Here the goal is a minimum direct gap of 0.736 eV for Al3P2N (P3m1), to within 0.030 eV, by adjusting the biaxial strain in the (11-20) plane. I did the calculations with HSE06 in VASP 6.6.1. Before these calculations, the geometries had already been relaxed with r2SCAN. I can only run the calculations at -1.6, -0.8, 0, +0.8 and +1.6 %, so the answer has to come from one of those settings.

I started at 0 % and got 0.931 eV. The value is above the target, and with a single point I can't tell the direction, so I tried +1.6 % next, which gives 0.659 eV. Linearly, the last two runs point to about +1.15 %. I used +0.8 %, the nearest available setting, which comes out at 0.791 eV. Between the neighbouring settings +0.8 % and +1.6 %, the result crosses 0.736 eV, yet both miss the tolerance. The best I have is +0.8 %, at 0.791 eV. If you draw a straight line between the two, it reaches 0.736 eV at about +1.13 %.